Using PBEsol in VASP, we search 11 phosphorus-doped crystals for one with a substitution energy of 4.363 eV, allowing a deviation of 0.200 eV. Candidates are calculated one at a time. For each candidate we already have the change in volume per atom from previous calculations:

```
candidate     crystal structure                     defect  change in volume (%)
Si4GeC3                    Pmm2  P-doped, cell of 32 atoms                   3.4
InAgO2                     R-3m  P-doped, cell of 28 atoms                   3.8
Ga2SbAs                     R3m  P-doped, cell of 28 atoms                  -0.9
Zn2TeSe                    P3m1  P-doped, cell of 36 atoms                  -2.3
RuGe                      P2_13  P-doped, cell of 32 atoms                  -0.2
Nb2AsC                 P6_3/mmc  P-doped, cell of 32 atoms                  -0.6
Bi2Sb2Te3Se3               C2/m  P-doped, cell of 30 atoms                  -1.1
CuS                    P6_3/mmc  P-doped, cell of 36 atoms                   0.0
TiMoN2                    P-3m1  P-doped, cell of 36 atoms                   2.9
WMoC                      I-4m2  P-doped, cell of 30 atoms                   2.8
C                       diamond  P-doped, cell of 32 atoms                   4.6
```

The choice of candidate is guided by earlier results for phosphorus-doped crystals, in which a larger change in volume per atom mostly came with a higher substitution energy. The first candidate is P-doped Nb2AsC, with a substitution energy of -0.527 eV. That is too low. Moving to a larger change in volume per atom, we take P-doped C, whose change in volume per atom is 4.6 %. Its result is 5.966 eV. Drawing a straight line through the previous two points, the target should be near a change in volume per atom of 3.3 %. The nearest remaining candidate is P-doped Si4GeC3, at 3.4 %, which gives 0.511 eV. The linear estimate from the last two results is a change in volume per atom of about 4.2 %. The closest remaining candidate is P-doped InAgO2, with 3.8 %, and it yields 4.443 eV. This result meets the tolerance, so this crystal is the one we wanted.